Target: a band gap of 3.72 eV for NaZn2TlF6 (Pmm2), within 0.01 eV, reached by adjusting the pressure. Method: PBEsol, in Quantum ESPRESSO. Within this protocol, a run can be made at each of 0, 2.5, 5 and 7.5 GPa, and at no setting outside this list.

Run 1 is made at 7.5 GPa. It gives 3.89 eV. The value obtained at the extreme setting used first is too high. This leaves only the settings on one side to be examined, beginning with 5 GPa, for which the calculation gives 3.86 eV. The change was in the right sense but too small. A run further along, at 2.5 GPa, returns 3.79 eV. From the last two results a linear estimate of 0.0 GPa follows. The nearest available setting to this is 0 GPa, which gives 3.72 eV. That is within the tolerance, and no further run is needed.